For Si5Ge3 (Amm2), the share of Ge replaced by C is varied until the mean nearest-neighbour distance comes to 2.0405 Å within 0.0200 Å. Method: PBEsol, program: VASP. Only the settings 0, 33.3, 66.7 and 100 % are available for calculation.

Run 1, at 0 %: 2.3754 Å. 66.7 % was chosen next, because the first run, made at one end of the range, had given a value that was too high and left settings on only one side. It gave 2.0461 Å. The result lies within the tolerance of the target, so the search was ended after two runs.